Which of 15 crystals of space group C2 that contain oxygen has a band gap of 3.550 eV, within 0.100 eV? The band gap is calculated for one candidate at a time with PBEsol in Quantum ESPRESSO. Earlier calculations give the formation energy of each candidate:

| candidate | formation energy (eV/atom) |
|---|---|
| V2MnNiO7 | −1.92 |
| LaScHf2O7 | −3.50 |
| Ga3As2PO12 | −1.71 |
| AgAsO2 | −0.77 |
| MgZn2CdSi2O8 | −2.20 |
| Na4IrRuO6 | −1.31 |
| Pb3As2O8 | −1.31 |
| Mg2Zn3HgO6 | −1.64 |
| NaCuH2O2 | −0.88 |
| LaY3Ta2Nb2O16 | −3.29 |
| GeSnO4 | −1.49 |
| In3Cu5O4 | −0.44 |
| ScIn3Si4O14 | −2.57 |
| NaLiMn3O6 | −1.80 |
| BPS2O2 | −1.22 |

Among crystals of space group C2 that contain oxygen, a higher formation energy has mostly gone with a smaller band gap in earlier results, and the search uses this. MgZn2CdSi2O8 is calculated first and gives 2.584 eV. To raise the value, the next choice has a lower formation energy: ScIn3Si4O14, with −2.57 eV/atom, giving 3.196 eV. This is too low, so the next candidate has a lower formation energy: LaY3Ta2Nb2O16, at −3.29 eV/atom. It gives 3.687 eV. The search is complete without a hit. Its guiding rule, applied to the results, places the formation energy of the wanted crystal between −3.29 eV/atom and −2.57 eV/atom. All untried candidates fall outside this window. The closest value, 3.687 eV, was found for LaY3Ta2Nb2O16.